A search is made among 13 films that contain indium for an electron affinity of 3.572 eV, within 0.060 eV. One candidate at a time is calculated, with PBE in CP2K 2026.2. A separate r2SCAN relaxation preceded these calculations. Earlier calculations give the following values of band gap for the candidates.

```
candidate	crystal structure	film	band gap (eV)
AlIn2As3(100)	I-4m2	8.4 Å	1.1
In2AsP(11-20)	R3m	8.5 Å	1.1
YSc2In3N6(100)	C2/m	7.0 Å	1.2
Ga2InAs3(010)	Cmc2_1	7.1 Å	1.1
ScInN2(010)	Pmmn	4.6 Å	1.2
GaIn3Te4(100)	I-42m	12.4 Å	0.3
AlGaIn3Sb5(11-20)	R3m	4.5 Å	1.2
InAgS2(110)	I-42d	8.4 Å	1.3
ScIn2N3(100)	Cmc2_1	10.7 Å	1.2
ScAlIn2N4(010)	Cm	6.8 Å	1.4
GaIn2Sb2As(11-20)	P3m1	6.6 Å	0.3
GaIn4P5(11-20)	R3m	4.1 Å	1.9
AlGa2InSb4(11-20)	R3m	4.4 Å	1.2
```

The choice was guided by earlier results for films that contain indium: where the band gap is larger, the electron affinity is mostly smaller.

ScIn2N3(100) is calculated first. Its electron affinity comes out as 4.242 eV.

Above target, so the next candidate has a larger band gap: GaIn4P5(11-20) at 1.9 eV, giving 3.599 eV.

The crystal sought has been found.